**A search among magnesium-doped crystals for a prescribed change in volume per atom**

Which of 11 magnesium-doped crystals has a change in volume per atom of 0.31 %, within 0.07 %? To answer this, the change in volume per atom is calculated candidate by candidate at the GFN1-xTB level using tblite.

For each candidate, the distance to the site's neighbours is already available from earlier calculations and is reported below.

```
candidate    crystal structure                                                               defect  mean distance to neighbours (Å)
Al2GaIn2P5                  Cm                                           Mg-doped, cell of 30 atoms                           2.4962
Ga4InAs5                   R3m                                           Mg-doped, cell of 40 atoms                           2.4777
Al3Ga2SbAs4                R3m                                           Mg-doped, cell of 30 atoms                           2.5397
Al4AsP3                   Amm2  Mg-doped, −1.2% biaxial strain in the (001) plane, cell of 32 atoms                           2.4886
Al3Ga3As4P2               P3m1                                           Mg-doped, cell of 36 atoms                           2.5221
InAs               zinc blende                                           Mg-doped, cell of 32 atoms                           2.4870
Al4Ga3As7                  R3m                                           Mg-doped, cell of 42 atoms                           2.5040
AlInP2                    P3m1                                           Mg-doped, cell of 32 atoms                           2.5222
Al5Ga2As7                   C2                                           Mg-doped, cell of 28 atoms                           2.5141
GaIn2P3                   P3m1                                           Mg-doped, cell of 24 atoms                           2.4701
Al2InAsP2                 P3m1                                           Mg-doped, cell of 24 atoms                           2.4829
```

Among magnesium-doped crystals, previous calculations show that a larger distance to the site's neighbours generally accompanies a larger change in volume per atom. The selection is informed by this correlation. The search starts with Mg-doped Al3Ga3As4P2, yielding 0.62 %. As this exceeds the target, a crystal with a smaller distance to the site's neighbours is chosen next: Mg-doped GaIn2P3, with 2.4701 Å, which gives −1.08 %. Joining the two most recent results with a straight line indicates a distance to the site's neighbours of roughly 2.5126 Å. Mg-doped Al5Ga2As7, at 2.5141 Å, is the closest remaining choice and returns −0.09 %. On the basis of the results obtained and the rule guiding the search, the sought crystal is expected to have a distance to the site's neighbours between 2.5141 Å and 2.5221 Å. None of the remaining untested candidates falls within this interval, and the search therefore ends without a match after three runs. The closest result was obtained for Mg-doped Al3Ga3As4P2, at 0.62 %.